Question: what share of Ga replaced by Al gives Ga2In2SeS3 (single layer) a band gap of 2.57 eV, within 0.01 eV? Runs at several settings with r2SCAN in GPAW 26.7.0 answer it. Possible runs are restricted to the settings 0, 25, 50, 75 and 100 %.

A first calculation at 0 % gives 2.29 eV.

First run: extreme setting, value too low. Only the settings on one side remain, so 25 % comes next. Result: 2.37 eV.

The change went the right way, so we go on to 50 %. The result is 2.43 eV.

That moved toward the target without reaching it. Going further, to 100 %, gives 2.57 eV.

Since this lies within the tolerance, the setting is accepted and the search ends.